## Locating the share of Sn replaced by Ga at which SnS (Pnma) attains a given lattice parameter b

At which share of Sn replaced by Ga does the lattice parameter b of SnS (Pnma) come to 3.98 Å, to within 0.01 Å? This question is addressed through rev-vdW-DF2 calculations carried out in VASP 6.6.1. Runs are possible at 0, 6.25, 12.5 and 25 % and at no other settings.

The initial run was made at 12.5 % and produced 3.95 Å. The result lies below the target. Since one run alone does not indicate the direction of change, a further calculation was performed at 25 %. It gave 3.77 Å. The last step went in the wrong direction, so the next run was made on the other side, at 0 %. It gave 4.02 Å. A linear estimate from the last two results places the target at about 4.0 %. The run was made at 6.25 %, the closest setting available, and yielded 3.98 Å. This lies within the tolerance of the target, and the search is concluded after four runs.